### Mean nearest-neighbour distance of AlCo (CsCl type) as a function of biaxial strain in the (001) plane

The aim was to find the biaxial strain in the (001) plane for which the mean nearest-neighbour distance of AlCo (CsCl type) equals 2.4705 Å within 0.0008 Å. All runs used rVV10 in VASP. Calculations are available only at the following settings: -1.5, -1, -0.5 and 0 %.

The first setting, −1 %, gives a value of 2.4681 Å. Because stretching a crystal usually moves its atoms apart, a value that is too low indicates on which side the target lies. The next run was therefore made at 0 % and yielded 2.4763 Å. The straight line through the last two points meets the target at roughly −0.71 %. We therefore ran −0.5 %, the nearest available setting, and obtained 2.4719 Å. Neither −1 % nor −0.5 %, although adjacent and bracketing the target of 2.4705 Å, yields a result within the tolerance. The closest is obtained with −0.5 %, at 2.4719 Å. A linear estimate between the two results gives about −0.68 % for the point at which the target would be met.

The following table gathers the runs described above, arranged in the order in which they were made.

| strain (%) | mean nearest-neighbour distance (Å) |
|---|---|
| −1 | 2.4681 |
| 0 | 2.4763 |
| −0.5 | 2.4719 |